At which share of O replaced by S does CaO (rock salt) attain a volume per atom of 16.2 Å³, within 0.4 Å³? The question was addressed by a series of PBEsol calculations in VASP. Runs can be carried out at 0, 25, 50, 75 and 100 % and at no other settings.

The first run, at 75 %, gave 20.6 Å³. As the result lies above the target and the trend is not yet known, a second point was calculated at 50 %, with the result 18.5 Å³. From a straight line through the last two points, the target is expected at approximately 23 %, so the nearest available setting, 25 %, was used next, giving 16.2 Å³. The required value of 16.2 Å³ is reproduced within the tolerance. No further settings were tried.